To find a crystal among 8 crystals of three elements whose minimum direct gap is 3.7 eV, within 0.1 eV, we run HSE06@PBE calculations in GPAW for one candidate at a time. All structures were first relaxed with PBEsol and then used as they were.

For each candidate, the mean atomic mass is known in advance, as listed here.

\begin{tabular}{lr}
\hline
candidate & mean atomic mass (u) \\
\hline
SnPbF4 (R-3m) & 66.98 \\
AlBiO3 (P4mm) & 56.79 \\
Ga5In3P8 (Pm) & 58.80 \\
PbZrO3 (P4mm) & 69.28 \\
Al3GaO6 (R3) & 24.67 \\
Be3CdTe4 (P-43m) & 81.23 \\
BaGa2As2 (P2\_1/c) & 85.32 \\
CaGeO3 (R-3c) & 32.14 \\
\hline
\end{tabular}

Earlier results help here. Among crystals of three elements, those whose mean atomic mass is higher mostly have a minimum direct gap that is smaller, and this guides the choice. We begin with Be3CdTe4, which gives 2.5 eV. Since the result is too low, we move to SnPbF4, whose mean atomic mass of 66.98 u is lower. Its result is 4.5 eV. The last two results, taken along a straight line, point to a mean atomic mass of about 72.68 u. Among those left, PbZrO3 with 69.28 u is nearest, and it gives 3.7 eV. This crystal is the one we were looking for, found after three runs.